The question is which of 12 crystals of space group Cm has a volume per atom of 12.8 Å³, within 0.6 Å³. The volume per atom was calculated for one candidate at a time, with r2SCAN in VASP 6.6.1. The candidates and their known mean atomic masses are as follows.

| candidate | mean atomic mass (u) |
|---|---|
| TaW2Si3 | 105.48 |
| Si3GeC2 | 30.15 |
| Ge3Sb2Te3SeS2 | 89.75 |
| Ca2Fe2BrClO4 | 37.12 |
| Ga6Sb5P | 88.18 |
| ZrSn2Pb3O9 | 72.95 |
| MnCdSe2 | 81.32 |
| HfTa2NbC4 | 85.17 |
| Ga7InAs7P | 72.39 |
| Ga4GeSb2Te | 90.33 |
| Cd6Te5Se | 115.95 |
| Si6GeSn3C2 | 51.77 |

As a guide, earlier results for crystals of space group Cm suggest that a higher mean atomic mass usually goes with a larger volume per atom, and candidates are chosen on that basis.

Starting with ZrSn2Pb3O9, the result is 14.1 Å³. Since the result is above the target, I chose a crystal with a lower mean atomic mass, namely Ga7InAs7P (72.39 u), which gave 23.1 Å³. Contrary to the expected trend, Ga7InAs7P took the result further from the target. The mean atomic mass alone does not decide the outcome. Since the result is above the target, I chose a crystal with a lower mean atomic mass, namely Ca2Fe2BrClO4 (37.12 u), which gave 16.9 Å³. That is too high, so the next candidate should have a lower mean atomic mass: Si3GeC2, at 30.15 u. It gave 13.2 Å³. This crystal is therefore the one that was sought.